# Finding the biaxial strain in the (0001) plane that gives AlGa2N3 (P3m1) the wanted volume per atom

Here we search for the biaxial strain in the (0001) plane that gives AlGa2N3 (P3m1) a volume per atom of 12.066 Å³, within 0.030 Å³. Each run is a calculation with PBE in CP2K 2026.2. We can only run the calculations at the following settings: 0, +1, +2 and +3 %. Values in between are not available.

Our first run is at 0 %. It gives 11.486 Å³. The current result is too low. We can use what we know, namely that stretching a crystal usually gives it more volume, to pick +2 % as the next setting. It gives 11.864 Å³. With a straight line through the two latest results, we expect the target near +3.1 %. The nearest setting we have is +3 %, and there we get 12.055 Å³. This falls within the tolerance, so the search is finished.

Here are all the runs from this walkthrough, shown in the order we ran them.

```
strain (%),volume per atom (Å³)
0,11.486
2,11.864
3,12.055
```